Which of the crystals of space group R32 has the wanted minimum direct gap

The task is to find, among 12 crystals of space group R32, a crystal whose minimum direct gap is 5.925 eV to within 0.200 eV. The minimum direct gap is computed with PBE in VASP 6.6.1, one crystal after another.

Below is the mean atomic mass of each candidate, known before the search starts.

```
candidate   mean atomic mass (u)
SrHfAl2O6                   41.6
KBe2BO3F2                   17.1
ZrIn2SnO6                   53.6
LaIn2BO6                    47.5
NaLiTa2O6                   48.8
LaIn3B4O12                  35.9
CsBe2BO3F2                  27.5
ScGaO3                      32.5
AlGaO3                      28.9
GaInS3                      56.1
In7Te10                    122.3
LuYSc2O6                    45.0
```

Previous results for crystals of space group R32 indicate that the minimum direct gap is mostly smaller when the mean atomic mass is higher. That helps us choose among the candidates.

1. We start with SrHfAl2O6 and obtain 3.688 eV.
2. The result is below target, so KBe2BO3F2, with a lower mean atomic mass of 17.1 u, is next. It gives 6.044 eV.

That makes it the crystal we set out to find.